The question here is at which biaxial strain in the (11-20) plane the strain normal to the plane of TiNb2MoN4 (P3m1) reaches 0.716 %, within 0.070 %. I answered it with PBEsol calculations in SIESTA. I could run the calculations only at the following settings: -1, -0.5, +0.5 and +1 %.

The first run, at +0.5 %, gave -0.355 %. The last result was too low, and because a crystal that is stretched in a plane usually gets thinner across it, the following run used -0.5 %. It returned 0.343 %. The last two runs, joined by a straight line, point to about -1.03 %. I therefore calculated at -1 % and obtained 0.719 %. This is within the tolerance, so the search ended there after three runs.